We have 12 crystals of space group R3m that contain nitrogen. We want one with a Drude plasma energy of 6.3 eV, give or take 0.1 eV. Each candidate is calculated separately with r2SCAN in the unnamed plane-wave code.

The table below lists the volume per atom for each candidate. These values come from earlier calculations.

| candidate | volume per atom (Å³) |
|---|---|
| VWCN | 9.767 |
| WMoN | 12.007 |
| ZrHfCN | 12.317 |
| VWN | 11.254 |
| TiVCN | 9.252 |
| Ti2AlN | 13.074 |
| HfTaCN | 11.431 |
| ZrNbCN | 11.739 |
| Ti2InN | 14.311 |
| TaNbCN | 11.035 |
| Ti2GaN | 12.909 |
| ZrTaCN | 11.658 |

Among crystals of space group R3m that contain nitrogen, earlier results link the two properties. A larger volume per atom mostly comes with a lower Drude plasma energy. That guides the next choice.

We start with Ti2InN. The result is 3.4 eV. The result is too low, so the next volume per atom should be smaller. HfTaCN has 11.431 Å³. It gives 6.9 eV. Fit a line through the two latest results. It suggests a volume per atom of roughly 11.925 Å³. Among the rest, WMoN is closest with 12.007 Å³. That gives 4.5 eV. A linear estimate from the last two points says the volume per atom should be about 11.575 Å³. The closest remaining candidate is ZrTaCN, with 11.658 Å³. Its result is 6.7 eV. The last two results define a straight line. That line reaches the target near a volume per atom of 11.721 Å³. So we take ZrNbCN, at 11.739 Å³, and get 6.3 eV. This meets 6.3 eV within the tolerance. So the search has found its crystal.